At which biaxial strain in the (001) plane does the effective electron mass of Sr2MgWO6 (I4/m) come to 1.30 mₑ, within 0.01 mₑ? Calculations with PBE in CP2K answer this. At present, the runs are limited to -3.6, -2.4, -1.2 and 0 %.

The search opens with a run at -2.4 %, which gives 1.33 mₑ.

The value is above the target. With only one run, the direction is not yet known, so -1.2 % is tried next and gives 1.30 mₑ. Since this lies within the tolerance of the target, no further runs are needed.